## Finding the pressure that gives GaAs (zinc blende) a chosen linear thermal expansion coefficient at 300 K

The pressure is varied until the linear thermal expansion coefficient at 300 K of GaAs (zinc blende), calculated with PET-OMAD-S in UPET, lies within 0.2 ×10⁻⁶/K of 5.0 ×10⁻⁶/K. The choice is limited to 0, 2, 4 and 8 GPa, since runs are possible only there.

Starting at 8 GPa, the value is 1.9 ×10⁻⁶/K. Too low at the end of the range: the first run leaves only one side to search. Running 4 GPa next gives 4.0 ×10⁻⁶/K. A linear estimate from the last two runs puts the target near 2.1 GPa. The closest available setting is 2 GPa, which gives 5.1 ×10⁻⁶/K. The search therefore ends, since the result is within the tolerance.